GaIn3Se4 (P3m1): finding the strain along [1-100] under uniaxial stress that gives the wanted density

The task: find the strain along [1-100] under uniaxial stress at which GaIn3Se4 (P3m1) has a density of 5.338 g/cm³, within 0.007 g/cm³. We use PBE+D3(BJ) in the unnamed plane-wave code for each run. Only a fixed set of settings can be run: -2.4, -1.2, 0, +1.2 and +2.4 %.

The first try is at −2.4 %, and it gives 5.440 g/cm³. The last value was too high. Since stretching a crystal usually lowers its density, the right move is toward 0 %. The result there is 5.373 g/cm³. Using a straight line through the last two runs, we expect the target near +1.3 %. The closest setting is +1.2 %, and it gives 5.341 g/cm³. That is within the tolerance, so the search stops here.